We want the biaxial strain in the (0001) plane at which ZrMoCN (P-3m1) has a density of 8.09 g/cm³, to within 0.03 g/cm³. To find it we run PBEsol in VASP 6.6.1 at several settings. Runs are possible only at -3, -1.5, 0, +1.5 and +3 %.

A first calculation at 0 % yields 7.80 g/cm³.

Our last value was too low, and since stretching a crystal usually lowers its density, we know where to look next. The run at -3 % gives 8.10 g/cm³.

That is close enough to 8.09 g/cm³ to count, so the search ends after two runs.